At what share of Ti replaced by Nb does the longitudinal speed of sound of TiC (rock salt) come to 10.01 km/s within 0.07 km/s? I determined this with PBEsol calculations in Quantum ESPRESSO. The available runs cover 0, 25, 50 and 100 % and nothing in between.

Starting at 50 %, I obtain 9.41 km/s. The result lies below the target. I do not yet know which way to go, so I try 0 %, which gives 10.16 km/s.

The runs at 0 % and 50 % bracket the target. Next is 25 %, between the two: 9.79 km/s. I found no setting that works. 0 % and 25 % are neighbouring settings, and the target of 10.01 km/s lies between their results, but neither result is within the tolerance. The closer one is 0 %, at 10.16 km/s. A straight line between the two results reaches the target at about 10 %.

For reference, here are all the runs from this entry, in the order they were made.

| share replaced (%) | longitudinal speed of sound (km/s) |
|---|---|
| 50 | 9.41 |
| 0 | 10.16 |
| 25 | 9.79 |